# Screening of crystals that contain zinc for a chosen minimum direct gap

This section looks among 8 crystals that contain zinc for one whose minimum direct gap lies within 0.08 eV of 0.87 eV. Each candidate was calculated in turn with PBE+D3(BJ) in SIESTA 5.4.2. Earlier calculations provide the following values of the volume per atom for the candidates.

```json
[
  {"candidate": "MgZnO2 (P4/mmm)", "volume per atom (Å³)": 9.685},
  {"candidate": "ZnCl2 (R-3m)", "volume per atom (Å³)": 21.159},
  {"candidate": "ZnSnO2 (P4mm)", "volume per atom (Å³)": 16.307},
  {"candidate": "MgZnO2 (P-4m2)", "volume per atom (Å³)": 12.098},
  {"candidate": "Zn2Cd2SeS3 (P3m1)", "volume per atom (Å³)": 22.733},
  {"candidate": "ZnTe (zinc blende)", "volume per atom (Å³)": 29.047},
  {"candidate": "Zn10TeSe8S (Cm)", "volume per atom (Å³)": 22.789},
  {"candidate": "ZnCdTe2 (R3m)", "volume per atom (Å³)": 31.872}
]
```

Among crystals that contain zinc, a larger volume per atom has mostly gone with a smaller minimum direct gap in earlier results. This guided the choice of candidates.

I began with ZnSnO2, which gave 1.66 eV. The value was too high. Zn2Cd2SeS3 has a larger volume per atom (22.733 Å³) and gave 0.89 eV. With this result inside the tolerance, this crystal is the one sought, found after two runs.